# Selecting among films with (110) faces that contain sulfur by electron affinity

Among 11 films with (110) faces that contain sulfur, one with an electron affinity of 4.43 eV, within 0.06 eV, is sought. Calculations use PBE in GPAW, one candidate per run. For each candidate, the band gap is available from earlier calculations. The values are as follows.

```json
[
  {"candidate": "Si4SO7(110)", "crystal structure": "–", "film": "12 Å, S at the surface", "band gap (eV)": 3.4},
  {"candidate": "SiS2(110)", "crystal structure": "I-42d", "film": "13.4 Å", "band gap (eV)": 2.5},
  {"candidate": "Si7Te2S12(110)", "crystal structure": "–", "film": "14 Å, Te at the surface", "band gap (eV)": 1.7},
  {"candidate": "TiSnS4(110)", "crystal structure": "Imma", "film": "5.1 Å", "band gap (eV)": 0.9},
  {"candidate": "BeS(110)", "crystal structure": "zinc blende", "film": "15.5 Å", "band gap (eV)": 2.8},
  {"candidate": "YPbPS(110)", "crystal structure": "P4/mmm", "film": "5.8 Å", "band gap (eV)": 0.3},
  {"candidate": "Li2S(110)", "crystal structure": "antifluorite", "film": "10.1 Å", "band gap (eV)": 3.5},
  {"candidate": "LiGaS2(110)", "crystal structure": "I-42d", "film": "6.0 Å", "band gap (eV)": 2.7},
  {"candidate": "AgGaS2(110)", "crystal structure": "I-42d", "film": "8.2 Å", "band gap (eV)": 1.6},
  {"candidate": "ReMoTe2S2(110)", "crystal structure": "Imm2", "film": "10.2 Å", "band gap (eV)": 0.2},
  {"candidate": "AlCuS2(110)", "crystal structure": "I-42d", "film": "3.8 Å", "band gap (eV)": 2.6}
]
```

Earlier results for films with (110) faces that contain sulfur show that those with a larger band gap mostly have a smaller electron affinity. This guides the choice of the next candidate.

First run: YPbPS(110), giving 2.88 eV. ReMoTe2S2(110) follows, chosen for its smaller band gap of 0.2 eV. Result: 4.42 eV. This is close enough to 4.43 eV. The crystal sought has been found after two runs.